**Finding the pressure at which Sr2ZrNbO6 (P4/mmm) reaches a target lattice parameter c**

Target: a lattice parameter c of 8.163 Å for Sr2ZrNbO6 (P4/mmm), within 0.010 Å. Setting to vary: pressure. Each value is calculated with PBE in VASP. Only 0, 4, 8 and 16 GPa can be used as settings.

The first run is at 0 GPa. It gives 8.249 Å. So far the value is too high. Physics helps here: pressure usually shortens the lattice parameters. The next run therefore uses 4 GPa and gives 8.185 Å. The last step went the right way, but not far enough. So we go further, to 8 GPa. This gives 8.127 Å. The neighbours 4 GPa and 8 GPa enclose the target of 8.163 Å. Still, neither result is within the tolerance. The best available setting is 4 GPa, with 8.185 Å. A linear estimate places the target at roughly 5.5 GPa.